### Selection among crystals that contain indium by longitudinal speed of sound

Candidates are calculated one after another until one has a longitudinal speed of sound of 4.43 km/s, within 0.10 km/s. The pool holds 11 crystals that contain indium. The method is SevenNet-l3i5 in SevenNet.

The table below lists one value per candidate. That value is the volume per atom, taken from earlier calculations.

\begin{tabular}{lrr}
\hline
candidate & structure & volume per atom (Å³) \\
\hline
Al2GaIn2P5 & R3m & 22.90 \\
ScZnInO4 & R3m & 13.09 \\
GaInSb2 & R-3m & 26.81 \\
AlIn3N4 & Pm & 14.60 \\
Ga2In2SbP3 & Cm & 25.67 \\
AlInCu2O4 & C2/m & 12.18 \\
Al2GaInSbP3 & P1 & 24.38 \\
Al3GaIn4S12 & R3 & 20.26 \\
AlIn6N7 & C2/m & 12.50 \\
InS & rock salt & 22.55 \\
TaNb3In2Ge4Sb2 & I4mm & 19.36 \\
\hline
\end{tabular}

This search draws on earlier results for crystals that contain indium. In those, the longitudinal speed of sound was mostly lower when the volume per atom was larger. The next candidate is chosen accordingly. The calculation for AlIn6N7 comes first. Its longitudinal speed of sound is 5.52 km/s. The value is too high. The search moves to a larger volume per atom. For TaNb3In2Ge4Sb2, with 19.36 Å³, the result is 4.50 km/s. This result meets the target of 4.43 km/s. The search ends with this crystal.